## Identification among sulfur-doped crystals of a crystal with a given substitution energy

From a set of 9 sulfur-doped crystals, a crystal with a substitution energy of 3.849 eV (tolerance 0.200 eV) is sought. The calculations are carried out with PBEsol in VASP 6.6.1, for one candidate at a time.

Earlier calculations provide the change in volume per atom for every candidate, as given in the following table.

```
candidate    crystal structure                     defect  change in volume (%)
AgAsPI                    Pmm2  S-doped, cell of 32 atoms                 2.422
MgSe                  wurtzite  S-doped, cell of 36 atoms                -0.833
KB6                      Pm-3m  S-doped, cell of 28 atoms                 2.625
ZrNiP2                  P4/nmm  S-doped, cell of 32 atoms                 0.250
Li3PO4                  Pmn2_1  S-doped, cell of 32 atoms                 5.419
Mg3VN3                    Cmcm  S-doped, cell of 28 atoms                 4.548
InAlN2                     R3m  S-doped, cell of 28 atoms                 4.431
Ca3GeO                   Pm-3m  S-doped, cell of 40 atoms                 4.341
Ba2Bi2Se3O2               C2/m  S-doped, cell of 27 atoms                -0.694
```

Earlier results for sulfur-doped crystals show that those with a larger change in volume per atom mostly have a higher substitution energy. This trend guides the choice of the next candidate.

Calculated first, S-doped ZrNiP2 gives a substitution energy of 0.107 eV. With the value too low, S-doped Mg3VN3 is chosen next for its larger change in volume per atom of 4.548 %. The calculation returns 1.148 eV. This lies below the target. With its larger change in volume per atom of 5.419 %, S-doped Li3PO4 is calculated next and gives 3.862 eV. With this result inside the tolerance, the crystal sought has been found after three runs.